The aim is to identify the pressure for which BaTe (rock salt) exhibits a lattice parameter a of 6.81 Å within 0.01 Å. The calculations employ PBE+D4 as implemented in CP2K. Calculations could be carried out only at 0, 1, 2 and 3 GPa.

A first calculation is made at 1 GPa, giving 6.92 Å. The value obtained so far is too high. Since pressure usually shortens the lattice parameters, the next run used 3 GPa, which gave 6.81 Å. This meets the target: at 3 GPa, the value is 6.81 Å, after two runs in total.